The aim is to find, among 11 crystals of space group Pm, one with a bulk modulus of 56.51 GPa, to within 1.00 GPa. Candidates are calculated one after another with Stillinger-Weber, using LAMMPS. From previous calculations, the mean nearest-neighbour distances of the candidates are:

| candidate | mean nearest-neighbour distance (Å) |
|---|---|
| Cd10Te8SeS | 2.72 |
| Zn8TeSe2S5 | 2.39 |
| ZnCd2HgSe3S | 2.50 |
| Zn4TeSe2S | 2.43 |
| ZnCd2Te3 | 2.71 |
| ZnCd7Te4Se2S2 | 2.60 |
| Zn2CdHgSeS3 | 2.42 |
| Cd4Hg4SeS7 | 2.53 |
| Zn7CdTeSe3S4 | 2.42 |
| ZnCd3Se4 | 2.54 |
| Zn4Cd4TeSe3S4 | 2.46 |

Among crystals of space group Pm, a larger mean nearest-neighbour distance has mostly gone with a lower bulk modulus in earlier results. The search uses this to pick candidates.

We start with Zn4TeSe2S. Its bulk modulus comes out as 78.85 GPa. The result is too high. We move to a crystal with a larger mean nearest-neighbour distance, ZnCd7Te4Se2S2 (2.60 Å), which gives 50.74 GPa. Through the last two results a straight line suggests a mean nearest-neighbour distance near 2.57 Å. ZnCd3Se4, at 2.54 Å, is the nearest of the remaining candidates and gives 57.12 GPa. This crystal is the one that was looked for, so the search stops here.